To find the strain along [001] under uniaxial stress for which the volume per atom of Hf2Si2SeS (P4mm) is 17.441 Å³ (within 0.006 Å³), I ran a series of rev-vdW-DF2 calculations in VASP 6.6.1. Only 0, +0.5, +1 and +1.5 % can be used as settings.

The first run, at 0 %, gives 17.312 Å³. At this point the result was too low. It is known that stretching a crystal usually gives it more volume, so the next run used +1 % and gave 17.395 Å³. A straight line through the last two runs reaches the target at about +1.55 %. The nearest available setting is +1.5 %, which gives 17.437 Å³. This is within the tolerance of the target, so I stopped the search here.